**Search for the biaxial strain in the (0001) plane that gives HfSiC2 (P3m1) a target bulk modulus**

Target: a bulk modulus of 181.46 GPa for HfSiC2 (P3m1), within 1.00 GPa, reached by adjusting the biaxial strain in the (0001) plane. Each run is a PBEsol calculation in Quantum ESPRESSO. The available settings are limited to -1.6, -0.8, 0, +0.8 and +1.6 %.

At 0 %, the first result is 170.30 GPa. The result falls short of the target. To learn the direction, a second run is made at −0.8 %. It gives 175.92 GPa. A linear estimate from the last two runs puts the target near −1.59 %. The closest setting available is −1.6 %, which gives 181.66 GPa. With this, the target of 181.46 GPa is matched within the tolerance. The search ends here.